Calculations with PBE, performed in the unnamed code for one candidate at a time, are used to find which of 11 crystals of space group P4/mmm has an elastic constant C13 of 98.16 GPa to within 3.00 GPa. Values of the volume per atom from earlier calculations are listed below for all candidates.

```
candidate,volume per atom (Å³)
Ba2HfPbO6,15.6
Ti2MnIr,14.0
Sr2TiPbO6,14.0
Ca3PbF8,14.9
LiSn2BiO6,13.4
LiTi2BiO6,11.7
Ti2MnFe,13.1
KLaZr2O6,14.3
SrHfAl2O6,10.2
Ba2SrHf3O9,14.7
TiAlIr2,14.5
```

The choice of candidates is guided by earlier results for crystals of space group P4/mmm, in which a larger volume per atom mostly accompanies a lower elastic constant C13. For LiSn2BiO6, the first candidate, the elastic constant C13 comes out as 93.06 GPa. Since the result is too low, the search moves to a smaller volume per atom. The candidate Ti2MnFe, whose volume per atom is 13.1 Å³, gives 98.12 GPa. It is thus the crystal that was sought, and the search ends here.